### Effect of biaxial strain in the (001) plane on the mean nearest-neighbour distance of BeSe (zinc blende)

Target: a mean nearest-neighbour distance of 2.2121 Å for BeSe (zinc blende), within 0.0010 Å. Setting varied: biaxial strain in the (001) plane. Method: rSCAN in VASP 6.6.1. Keep in mind that the calculations are available at -2.25, -1.5, -0.75 and 0 % and at no other settings.

The first run, at 0 %, gives 2.2327 Å.

At this point the result is too high. It is known that stretching a crystal usually moves its atoms apart. Following that, the next run uses -1.5 %, and the value there is 2.2191 Å.

A straight line through the last two runs reaches the target at about -2.27 %. The nearest available setting is -2.25 %, which gives 2.2123 Å.

This is acceptably close to the target of 2.2121 Å, so the search is complete.

The following table gives each run in turn, in the same order as they were made.

| strain (%) | mean nearest-neighbour distance (Å) |
|---|---|
| 0 | 2.2327 |
| -1.5 | 2.2191 |
| -2.25 | 2.2123 |